To find which of 12 crystals that contain cobalt has a density of states near the Fermi level within 0.03 states/eV per atom of 1.04 states/eV per atom, I calculated the candidates in turn with PBE, using FLEUR. I should mention that the geometries were relaxed beforehand with PBEsol.

Here are the candidates with their mean atomic mass, which I had beforehand:

\begin{tabular}{lr}
\hline
candidate & mean atomic mass (u) \\
\hline
MnFeCoSn (F-43m) & 72.1 \\
Al6CoNiRu (P3m1) & 42.3 \\
Co2NiAg (P3m1) & 71.1 \\
FeCoNi2 (Cmmm) & 58.0 \\
TiTaCo2 (P4/mmm) & 86.7 \\
CoAu2Rh (C2/m) & 138.9 \\
CoAg (Cmmm) & 83.4 \\
CrCo (P4/mmm) & 55.5 \\
CoCuAg (P3m1) & 76.8 \\
CoIr2 (Immm) & 147.8 \\
CoNi3Si2Ge2 (Pm) & 54.6 \\
TiCoNi2Ge4 (Pm) & 64.3 \\
\hline
\end{tabular}

From what we already know about crystals that contain cobalt, a higher density of states near the Fermi level usually comes with a higher mean atomic mass. That guided the next pick.

I started with CoNi3Si2Ge2, whose density of states near the Fermi level came out at 0.28 states/eV per atom.

That was too low. I tried CoAu2Rh next, with a mean atomic mass of 138.9 u, which is higher, and found 1.22 states/eV per atom.

Too high. Next I took TiTaCo2, whose mean atomic mass is lower (86.7 u), and got 1.14 states/eV per atom.

The result exceeded the target, and a candidate with a lower mean atomic mass was chosen, CoCuAg at 76.8 u. This gave 0.81 states/eV per atom.

Joining the last two results with a straight line, I expected the target at a mean atomic mass of roughly 83.7 u. So I took CoAg (83.4 u) and got 1.06 states/eV per atom.

So this one fits, and I did not need to look further.